This entry records a search among 11 crystals that contain manganese for one with a formation energy of −2.11 eV/atom, within 0.08 eV/atom. Candidates are calculated one after another with PBEsol, using VASP. Previously calculated values of the mean nearest-neighbour distance are as follows for each candidate.

| candidate | structure | mean nearest-neighbour distance (Å) |
|---|---|---|
| Mn6InSnC2 | P4/mmm | 2.084 |
| MnAlFeNi | F-43m | 2.451 |
| LiMnPO4 | I-4 | 1.684 |
| MnFeTe2 | P-3m1 | 2.617 |
| V2MnO4 | spinel | 1.991 |
| Li4Mn4As3P | P4mm | 2.477 |
| Mn4Co3Pd | P4/mmm | 2.474 |
| K2MnAgF6 | Fm-3m | 2.189 |
| Mn2Zn3Ni | P4/mmm | 2.547 |
| MnB2 | P6/mmm | 1.890 |
| MnFeGe | P6_3/mmc | 2.413 |

Earlier results for crystals that contain manganese show that those with a larger mean nearest-neighbour distance mostly have a higher formation energy, which guides the choice of candidate. First, MnFeGe is calculated: −0.07 eV/atom. Too high, so LiMnPO4 is chosen next for its smaller mean nearest-neighbour distance of 1.684 Å. Its result is −2.15 eV/atom. This crystal is therefore the one that was looked for, and no further candidates need checking.